Search for the thickness of a film with (10-10) faces that yields a specified minimum direct gap in CdSe (wurtzite)

The aim is to identify the thickness of a film with (10-10) faces for which the minimum direct gap of CdSe (wurtzite) equals 1.08 eV to within 0.02 eV. This is addressed by calculations with CP2K at the PBE+D4 level. The settings accessible to the calculations are restricted to 7.5, 11.2, 14.9 and 18.7 Å.

A first run at 7.5 Å gives 1.40 eV. Since the value at the extreme setting used first was too high, the search was continued on the only remaining side, with 14.9 Å. A value of 1.07 eV was obtained. This is within the tolerance of the target, 1.08 eV, and the search was ended after two runs.